Among 15 crystals of two elements, we look for a longitudinal speed of sound of 7.00 km/s, within 0.20 km/s. One candidate at a time, r2SCAN+rVV10 calculations in VASP 6.6.1 give the longitudinal speed of sound. Previous calculations supply the mean nearest-neighbour distance for all candidates. We list them here.

| candidate | structure | mean nearest-neighbour distance (Å) |
|---|---|---|
| PbTe | rock salt | 3.25 |
| MnRh | CsCl type | 2.61 |
| Si5Ge3 | P-43m | 2.37 |
| InAs | zinc blende | 2.64 |
| ZnO | rock salt | 2.13 |
| HfAg3 | Cu3Au type | 2.96 |
| WN | WC type | 2.19 |
| NbRu3 | Cu3Au type | 2.73 |
| ZrN | rock salt | 2.29 |
| SiGe3 | P-4m2 | 2.42 |
| ZrCd3 | Cu3Au type | 3.09 |
| Tl2Te5 | I4/m | 2.93 |
| Ru3W | Cu3Au type | 2.71 |
| HgF2 | fluorite | 2.40 |
| TiRu | CsCl type | 2.65 |

Among crystals of two elements, a larger mean nearest-neighbour distance mostly goes with a lower longitudinal speed of sound, according to earlier results. This guides which candidate we try.

We start with HfAg3, which gives 3.73 km/s. The value falls short, and ZrN (mean nearest-neighbour distance 2.29 Å, which is smaller) comes next, giving 8.13 km/s. A straight line through the last two results puts the target at a mean nearest-neighbour distance of about 2.46 Å. Of the crystals left, SiGe3 comes nearest, with 2.42 Å. It gives 5.89 km/s. Fitting a straight line to the last two results gives about 2.36 Å for the mean nearest-neighbour distance. The closest candidate left is Si5Ge3 (2.37 Å), which yields 7.04 km/s. This crystal meets the target of 7.00 km/s, so the search ends after four runs.